This entry searches for the pressure at which CoMo2 (fluorite) has a mean nearest-neighbour distance of 2.4517 Å, within 0.0010 Å. All runs use PBEsol in Quantum ESPRESSO 7.5. Runs are available only at 0, 1.5, 3, 4.5 and 6 GPa.

Run 1 at 6 GPa gives 2.4322 Å. Current value: too low. It is known that pressure usually brings the atoms closer together. That points to 3 GPa, which gives 2.4417 Å. A linear estimate from the last two runs puts the target at about −0.2 GPa. The next run is at 0 GPa, the nearest setting. Result: 2.4524 Å. That is close enough to 2.4517 Å. Search done after three runs.